Crystals of space group P6_3mc: screening for a target maximum zone-centre phonon frequency without LO shift

Among 13 crystals of space group P6_3mc, we look for a maximum zone-centre phonon frequency without LO shift of 214.0 cm⁻¹ within 20.0 cm⁻¹, running PET-OMAD-S calculations in UPET 0.3.1 for one candidate at a time.

Earlier calculations give the bulk modulus for each candidate, as the table lists.

```
candidate	bulk modulus (GPa)
MgZnCdTe3	40
ScTaInC	122
MoSiC2	211
TiSiC2	181
CdS	60
ZnHgS2	65
WSiC2	225
TaSiC2	203
NaSnAs	28
NaSnP	30
NaSnN	56
Mg2Pt3O8	135
KSnAs	27
```

For crystals of space group P6_3mc, earlier results show that the maximum zone-centre phonon frequency without LO shift mostly rises with the bulk modulus, with a higher bulk modulus giving a higher maximum zone-centre phonon frequency without LO shift. This steers the search. For MoSiC2, the first candidate, we get 782.0 cm⁻¹. The result is too high, so we move to a crystal with a lower bulk modulus: KSnAs, with 27 GPa. It gives 209.3 cm⁻¹. The result identifies this crystal as the one sought, which completes the search.